At which thickness of a film with (110) faces does the surface energy of AlP (zinc blende) reach 1.001 J/m², within 0.001 J/m²? We answer this with PBEsol calculations in ABINIT. Calculations are available only at 3.9, 7.7, 11.6 and 15.5 Å.

Starting at 7.7 Å gives 0.990 J/m². A second point is needed, as the value is too low and its trend unknown. At 3.9 Å, it is 0.818 J/m².

The last step moved the wrong way. The next run, at 11.6 Å, gives 1.002 J/m². With this result within tolerance, the search for 1.001 J/m² ends.

The table below lists every run in chronological order.

```
thickness (Å)  surface energy (J/m²)
7.7                            0.990
3.9                            0.818
11.6                           1.002
```